Among 11 crystals of space group Pm-3n, we search for one with a shear modulus of 44 GPa within 4 GPa. Candidates are computed one by one using PBEsol in VASP. Previously calculated values of the mean nearest-neighbour distance for all candidates are collected in the table that follows.

```
candidate,mean nearest-neighbour distance (Å)
Cr3Sn,2.44
Cr3Ge,2.33
V3Pt,2.45
PtMo3,2.55
V3As,2.41
AgMo3,2.57
V3Si,2.39
Zr3Sn,2.87
Cr3Si,2.30
V3Cu,2.39
Zr3Au,2.81
```

Earlier results for crystals of space group Pm-3n indicate that those with a larger mean nearest-neighbour distance mostly have a lower shear modulus, which is used to guide the search.

First in line is Cr3Sn, with a shear modulus of 97 GPa.

Since the value is too high, AgMo3 is tried next, having a larger mean nearest-neighbour distance of 2.57 Å. It yields 68 GPa.

Next is Zr3Au, whose mean nearest-neighbour distance of 2.81 Å is larger. Its result is 60 GPa.

A larger mean nearest-neighbour distance is needed, and Zr3Sn (2.87 Å) is calculated next, returning 43 GPa.

The result matches the target of 44 GPa, so this crystal is the one sought.